We have 13 crystals that contain cadmium and want one with a band gap of 2.05 eV, within 0.08 eV. The band gap is calculated for one candidate at a time, with PBEsol using FLEUR. These calculations start from structures that had been relaxed with r2SCAN, not with the method used for the values themselves.

Each candidate's mean atomic mass is known in advance. The values are as follows.

| candidate | mean atomic mass (u) |
|---|---|
| CsCdF3 (cubic perovskite) | 60 |
| MgZn2CdS4 (P3m1) | 49 |
| La2Cd3Pt3 (Amm2) | 150 |
| CdPbTe2 (P3m1) | 144 |
| Zn2CdTeSe2 (P3m1) | 88 |
| Ba2CdSe2F2 (P-4m2) | 83 |
| CdSnSb2 (I-42d) | 119 |
| Cd2SbBr (R-3m) | 107 |
| CdAgAuSiS4 (I-4) | 72 |
| ZnCd5O6 (P-3m1) | 60 |
| RbCdBr3 (cubic perovskite) | 88 |
| CdHg4Te5 (I-4m2) | 155 |
| Cd2SiGeO6 (R3) | 42 |

For crystals that contain cadmium, a higher mean atomic mass has mostly gone together with a smaller band gap in earlier results. We use this to decide which candidate to try.

The first candidate is MgZn2CdS4, with a band gap of 1.56 eV. Below the target: a lower mean atomic mass is needed, and Cd2SiGeO6, at 42 u, gives 2.05 eV. Since the result lies within the tolerance of the target, this is the crystal we were searching for.